The question was which of 11 crystals that contain yttrium has an effective hole mass of 0.513 mₑ, within 0.050 mₑ. The effective hole mass had to be calculated with r2SCAN in VASP 6.6.1 for one candidate at a time.

The following table gives the band gap of the candidates, taken from earlier calculations.

| candidate | structure | band gap (eV) |
|---|---|---|
| YAl3N4 | P-43m | 2.97 |
| LuYO3 | C2/m | 4.74 |
| YNbO4 | C2/c | 4.13 |
| Na2YAgBr6 | Fm-3m | 3.12 |
| KYTi2O6 | Amm2 | 2.53 |
| Y2HfO5 | Cmcm | 4.74 |
| YAl3N4 | Pm-3m | 2.21 |
| YGaP2 | P-4m2 | 0.51 |
| YSc4BN6 | P2/m | 0.64 |
| YAlInN3 | Imm2 | 1.85 |
| YSc2AlN4 | P4/mmm | 0.60 |

For crystals that contain yttrium, earlier results indicate that the effective hole mass is mostly larger where the band gap is larger. The choice of candidates followed this. I began with Y2HfO5, whose effective hole mass came out as 1.682 mₑ. This value is too high. A smaller band gap was called for, so I chose YAlInN3, at 1.85 eV, which gave 0.510 mₑ. That result identifies the crystal I was looking for, and no further candidates were examined.